### Matching a target density within crystals that contain tin

Question: which of 16 crystals that contain tin reaches a density of 3.3 g/cm³, within 0.3 g/cm³? I compute candidates one by one using PET-OMat-S in UPET. The table shows the mean atomic mass, which is known for all candidates.

```
candidate            mean atomic mass (u)
SiGe5Sn2 (R3m)                         79
Mg2Cu2SnSb (Pmn2_1)                    69
Cd4SnTeSe4 (R3m)                      101
Si4Ge3Sn3 (Imm2)                       69
Zn3Pt3Sn2 (Pmm2)                      127
Sc3SnN (Pm-3m)                         54
AgPd2Sn2 (P3m1)                       112
Na2In3Sn3 (Pmmm)                       93
WSn2 (P6_222)                         140
SnPbTe2 (P4/nmm)                      145
Ge2SnS3 (Immm)                         60
SnO2 (P1)                              50
Ge2SnN4 (Pm)                           46
Si4Ge3Sn2C3 (Cm)                       50
MnSnS2 (C2/m)                          59
Si14SnPb (P-42m)                       45
```

For crystals that contain tin, earlier results show mean atomic mass and density mostly rising together: a higher mean atomic mass usually means a higher density. I pick candidates accordingly.

I start with Zn3Pt3Sn2, which gives 11.9 g/cm³. That is too high, so I turn to a crystal with a lower mean atomic mass: Si14SnPb, at 45 u. It gives 3.4 g/cm³. That puts it within the tolerance of the target, so this is the crystal sought, found after two runs.